# Finding the strain along [100] under uniaxial stress that gives Ga5InAs3P3 (Pm) the effective electron mass we want

The question here is simple: which strain along [100] under uniaxial stress gives Ga5InAs3P3 (Pm) an effective electron mass of 0.064 mₑ, to within 0.002 mₑ? We answer it step by step with PBEsol calculations in VASP. Each calculation has to use one of the settings listed here: -4.5, -3, -1.5 and 0 %.

Our first calculation is at 0 %. The result is 0.056 mₑ. Because the first run was already at an extreme setting and came out too low, only settings in the other direction remain. We therefore move to -3 %, which gives 0.063 mₑ. This is near enough to 0.064 mₑ, so we stop after two runs.